The task: find the thickness of a film with (0001) faces that gives AlGaO3 (R-3) an electron affinity of 2.96 eV, within 0.01 eV. We calculate with PBEsol in VASP. The runs exist for 4.4, 8.8, 13.3 and 17.7 Å, and for no other settings.

At 13.3 Å the calculation gives 2.90 eV. This is below the target. We do not yet know the direction, so a second run at 8.8 Å follows. It yields 2.96 eV. This is close enough. We end the search here.